### Looking through crystals of four elements for a crystal of the right band gap

The task is to pick, from 9 crystals of four elements, a crystal whose band gap is 2.723 eV, within 0.100 eV. The band gap is computed with SCAN in VASP 6.6.1, one candidate after another. The atomic positions and cell shapes were taken from a prior HSE06 relaxation. As a guide, the mean atomic mass of all candidates is listed here.

| candidate | structure | mean atomic mass (u) |
|---|---|---|
| Ba2YTaO6 | C2/m | 64.05 |
| Zr2HfTiO8 | C222 | 44.73 |
| MgAg2SnTe4 | I-4 | 108.64 |
| Al5In3Sb4As4 | Cm | 79.13 |
| La2AlInO6 | R-3 | 51.56 |
| AlGa3Ag4Te8 | C2 | 105.53 |
| MgIn2SnAs4 | P1 | 84.04 |
| BaTiAl2O6 | R32 | 33.52 |
| Mg2GeSnO6 | C2/m | 33.59 |

Earlier results for crystals of four elements suggest that a higher mean atomic mass usually goes with a smaller band gap, and we use that to guide the choice. I started with La2AlInO6, whose band gap comes out as 4.934 eV. That is too high, so the next candidate should have a higher mean atomic mass: MgIn2SnAs4, with 84.04 u. It gives 0.164 eV. The linear estimate from the last two results is a mean atomic mass of roughly 66.62 u. Ba2YTaO6, with 64.05 u, is the closest of those left, and its result is 4.073 eV. From a straight line through the two most recent results, the target should sit at a mean atomic mass of about 70.95 u. The best match left is Al5In3Sb4As4 at 79.13 u, giving 0.361 eV. After four runs, the search ends without a match. Going by the results so far and the rule that guided the search, the crystal we want should have a mean atomic mass between 64.05 u and 79.13 u, but none of the candidates left untried falls in that range. The closest result was that of Ba2YTaO6, at 4.073 eV.